Finding the pressure that gives Sr2ZrHfO6 (P4/mmm) a wanted lattice parameter a

The task is to find the pressure at which the lattice parameter a of Sr2ZrHfO6 (P4/mmm) reaches 4.0765 Å, within 0.0040 Å. We answer it with PBEsol calculations in VASP. Here the available settings are 0, 2.5, 5 and 10 GPa, and results exist for no others.

The search opens with a run at 10 GPa, which gives 4.0431 Å.

The result up to now is too low. It is known that pressure usually shortens the lattice parameters, so the setting should be changed in that sense, and we therefore try 2.5 GPa, obtaining 4.0949 Å.

Taking the last two runs as points on a straight line puts the target at roughly 5.2 GPa. Running at 5 GPa, as near to that as the settings allow, gives 4.0766 Å.

The result agrees with 4.0765 Å to within the tolerance, and no further runs are needed.